Finding a wanted electron affinity among films that contain gallium

Which of 11 films that contain gallium has an electron affinity of 4.136 eV, within 0.040 eV? We calculate the electron affinity one candidate at a time with LDA in GPAW 26.7.0. Before these calculations, all structures had been relaxed with r2SCAN. The table below lists the band gap for every candidate, taken from earlier calculations.

\begin{tabular}{lrrr}
\hline
candidate & crystal structure & film & band gap (eV) \\
\hline
Ga2BSbAs2(11-20) & P3m1 & 9.7 Å & 0.58 \\
AlGa2SbAs2(11-20) & P3m1 & 8.2 Å & 0.87 \\
Ga2Te5(100) & I4/m & 11.8 Å & 0.93 \\
LiGaO2(010) & Pna2\_1 & 9.6 Å & 2.81 \\
GaAs(001) & Pa-3 & 3.5 Å & 1.66 \\
Al2GaAsP2(010) & Imm2 & 3.9 Å & 1.98 \\
AlGa2N3(100) & Cmc2\_1 & 14.2 Å & 2.38 \\
AlGaAsP(11-20) & P3m1 & 9.8 Å & 1.37 \\
AlGaSbAs(11-20) & R3m & 6.3 Å & 0.18 \\
GaIn2AsP2(010) & Cc & 18.5 Å & 0.78 \\
GaTlSe2(100) & I4/mcm & 11.9 Å & 0.61 \\
\hline
\end{tabular}

Earlier results for films that contain gallium show that those with a larger band gap mostly have a smaller electron affinity. We use this to guide the choice.

Our first calculation is for AlGaSbAs(11-20), and it gives an electron affinity of 4.886 eV.

With the result above the target, the next choice is AlGaAsP(11-20), which has a larger band gap of 1.37 eV. Its result is 4.147 eV.

This crystal is the one we were looking for, and the search stops here.